The task: find the biaxial strain in the (100) plane at which In2Ag2Au3Sn2 (Imm2) has a density of 9.96 g/cm³, to within 0.01 g/cm³. Each run is a PBE calculation in VASP 6.6.1. Keep in mind that runs can be done at -2.25, -1.5, -0.75 and 0 % and nowhere in between.

A first run at -2.25 % gives 10.06 g/cm³.

The current value is too high. Since stretching a crystal usually lowers its density, we choose -0.75 %, and the result is 9.96 g/cm³. That is close enough to the target of 9.96 g/cm³, and we are done after two runs.